Task: among 9 crystals of space group R3, find one with a minimum direct gap of 0.4 eV ± 0.1 eV. Candidates are calculated one by one with PW91 in SIESTA. The calculations used structures previously relaxed with PBEsol. For every candidate the mean atomic mass is known beforehand. It is given below.

\begin{tabular}{lr}
\hline
candidate & mean atomic mass (u) \\
\hline
Al2GaInO6 & 33.45 \\
Al2GaInSe6 & 71.23 \\
Sc2GaInO6 & 37.04 \\
Li2TaNbO6 & 38.37 \\
LiTaNbAgO6 & 48.47 \\
Sc2AlGaO6 & 28.26 \\
La2GaInO6 & 55.84 \\
Y2GaInO6 & 45.83 \\
NaLiTaNbO6 & 39.98 \\
\hline
\end{tabular}

Previous results show that, for crystals of space group R3, the mean atomic masses and minimum direct gaps mostly move in opposite directions: a higher mean atomic mass goes with a smaller minimum direct gap. The choice was made accordingly.

The search begins with Sc2AlGaO6, which gives 4.5 eV. This is too high, so a crystal with a higher mean atomic mass is taken next: Al2GaInSe6, with 71.23 u. It gives 0.4 eV. The crystal sought is therefore this one. No further candidates were examined.